ZrN (rock salt): finding the share of N replaced by As that gives a chosen lattice parameter a

At what share of N replaced by As does the lattice parameter a of ZrN (rock salt) reach 4.61 Å, within 0.04 Å? Calculations with r2SCAN in the unnamed code answer this question. The settings open to calculation are 0, 25, 50, 75 and 100 %.

A first calculation at 50 % gives 5.09 Å. The first result is too high. A second run at 25 % is needed to see the trend, and it gives 4.86 Å. The value moved toward the target without reaching it. We therefore go on to 0 %, which yields 4.59 Å. With this result the target is met within the tolerance. In total the search took three runs. By interpolation, a value of precisely 4.61 Å corresponds to about 1.9 %.